## Maximum zone-centre phonon frequency without LO shift among crystals that contain nickel

Search across 10 crystals that contain nickel. Target maximum zone-centre phonon frequency without LO shift: 341.5 cm⁻¹ ± 20.0 cm⁻¹. Each candidate is run with PET-MAD-S 1.6 in UPET.

For each candidate, volume per atom is already known from earlier calculations:

| candidate | volume per atom (Å³) |
|---|---|
| NiSn (NiAs type) | 16.959 |
| NiCu2O3 (P4_2/mmc) | 10.316 |
| CoNi3Si8 (Pmmm) | 12.731 |
| NiB (Cmcm) | 7.886 |
| Hf2NiPtGe2 (P-4m2) | 17.839 |
| Ni3Si (Cu3Au type) | 10.405 |
| LaYNi2Se6 (P4/mmm) | 20.872 |
| NiMo (Pmma) | 12.950 |
| Ni3Sn2Te2 (R-3m) | 19.372 |
| HfNi2 (cubic Laves) | 13.457 |

Earlier results for crystals that contain nickel show that a larger volume per atom mostly comes with a lower maximum zone-centre phonon frequency without LO shift. This guides the choice of candidate. Starting point NiB, result 731.7 cm⁻¹. The result is above target, so NiSn, with a larger volume per atom of 16.959 Å³, is next. It gives 257.1 cm⁻¹. Result too low. Next candidate HfNi2, volume per atom 13.457 Å³, smaller than before. Result 339.5 cm⁻¹. That matches the target of 341.5 cm⁻¹, so this crystal is the answer. Search closed after three runs.